A crystal with a chosen defect formation energy among point defects in crystals that contain germanium

Which of 11 point defects in crystals that contain germanium has a defect formation energy of -2.1 eV, within 0.2 eV? We calculate the defect formation energy for one candidate at a time, using PBEsol in GPAW 26.7.0.

We already have the maximum shift of a host atom for each candidate from earlier calculations. Here they are.

| candidate | crystal structure | defect | max. shift of a host atom (Å) |
|---|---|---|---|
| Si2GeSnC4 | Pm | C vacancy (next to 1 Ge, 1 Si and 2 Sn), cell of 31 atoms | 0.231 |
| Ge2SiN4 | Cc | Si-on-Ge antisite (site 2 of 2), cell of 28 atoms | 0.102 |
| Si3Ge3N8 | R-3m | Si-on-Ge antisite, cell of 28 atoms | 0.066 |
| Ge3N4 | P31c | N vacancy (site 4 of 4), cell of 27 atoms | 0.098 |
| Ge3Sn | R3m | H interstitial, cell of 29 atoms | 0.475 |
| Si3GeO8 | C2 | Si vacancy (site 2 of 2), cell of 23 atoms | 0.542 |
| Si5Ge2 | Cm | Ge-on-Si antisite (site 9 of 10), cell of 28 atoms | 0.042 |
| Ge2BiSb3Te8 | Pm | Cu interstitial, cell of 29 atoms | 0.381 |
| ZrTiGe2 | Pmma | Ge-on-Zr antisite, cell of 32 atoms | 0.309 |
| Li2CdGe | Heusler | Ge vacancy, cell of 31 atoms | 0.088 |
| Ge5Sn3 | R3m | Sn vacancy (site 1 of 3), cell of 31 atoms | 0.566 |

For point defects in crystals that contain germanium, earlier results show that the maximum shift of a host atom and the defect formation energy mostly rise together. So a larger maximum shift of a host atom points to a higher defect formation energy. I chose candidates with this in mind. The first candidate is the Sn vacancy in Ge5Sn3. Its defect formation energy comes out as 2.4 eV. This is too high. So we pick a crystal with a smaller maximum shift of a host atom: the Cu interstitial in Ge2BiSb3Te8, with 0.381 Å. It gives 0.5 eV. From the last two results, a straight line suggests a maximum shift of a host atom near 0.128 Å. We take the Si-on-Ge antisite in Ge2SiN4, whose maximum shift of a host atom is 0.102 Å. The result is -2.2 eV. This is within the tolerance of the target. So this is the crystal we were looking for.